At which thickness of a film with (110) faces does the ionisation energy of BN (zinc blende) reach 7.26 eV, within 0.01 eV? We answer this with HSE03 calculations in VASP 6.6.1. The crystal structures were relaxed beforehand with a different method, PBE. The available settings are 5.1, 6.4, 7.7 and 9 Å, and no others can be used for a run.

At 7.7 Å, the starting point, the result is 7.36 eV.

That is too high, and from a single run we cannot tell which way to go. A second run at 5.1 Å gives 7.26 eV. That is within the tolerance, and the search ends here.